## Finding a crystal with a target cohesive energy among crystals that contain magnesium

Among 12 crystals that contain magnesium, find one with a cohesive energy of 3.585 eV/atom (tolerance 0.080 eV/atom). Calculations: r2SCAN in VASP, one candidate per run. All structures had been relaxed with HSE06 before these runs.

Candidates and their known mean atomic mass:

```
candidate	structure	mean atomic mass (u)
MgGeN2	R-3m	31
MgS	wurtzite	28
MgGeS3	R-3	39
MgZnO2	P3m1	30
MgCdSe2	P-4m2	74
MgGeO3	R-3	29
MgCdS2	P-4m2	50
MgTe	wurtzite	76
MgCN2	R-3m	16
MgS	zinc blende	28
MgSe	zinc blende	52
MgZnC2N4	P2/m	21
```

Among crystals that contain magnesium, those with a higher mean atomic mass have mostly had a lower cohesive energy in earlier results. That guides which candidate to try.

1. I started with MgTe. Its cohesive energy comes out as 3.062 eV/atom.
2. Fell short. Next, MgCdSe2, whose mean atomic mass is lower at 74 u, gives 3.079 eV/atom.
3. Too low. A lower mean atomic mass should help, so the next candidate is MgSe, with a mean atomic mass of 52 u. It gives 3.598 eV/atom.

This crystal fits, so the search stops.